The goal is the strain along [001] under uniaxial stress at which Mg5Zn2O7 (I4/mmm) has a density of 4.378 g/cm³, to within 0.004 g/cm³. Runs use SevenNet-l3i5 in SevenNet 0.13.0. The calculations can be run at -2.4, -1.2, 0, +1.2 and +2.4 % and at no other settings.

At 0 %, the calculation gives 4.402 g/cm³. The current result is too high, and stretching a crystal usually lowers its density. The search therefore moves to +1.2 % and obtains 4.379 g/cm³. This is within the tolerance, so the search ends.